Finding the strain along [100] under uniaxial stress that gives BaSrAl8 (Cmmm) the wanted uniaxial stress

Question: at which strain along [100] under uniaxial stress does BaSrAl8 (Cmmm) reach a uniaxial stress of −0.72 GPa, to within 0.10 GPa? The answer comes from PBE calculations run in VASP. The available runs cover -1.6, -0.8, +0.8 and +1.6 %, and nothing in between or beyond.

At +1.6 %, the first result is 1.36 GPa. The value so far is too high. Since more stretching needs more tensile stress, the next setting to try is +0.8 %, which gives 0.72 GPa.

From the last two runs, a linear estimate gives roughly −1.00 %. The next run is at −0.8 %, the nearest available, and gives −0.75 GPa. That is within the tolerance, so the search stops here.

For reference, this is the full set of runs, in the order in which we made them.

```
strain (%)  uniaxial stress (GPa)
1.6                          1.36
0.8                          0.72
−0.8                        −0.75
```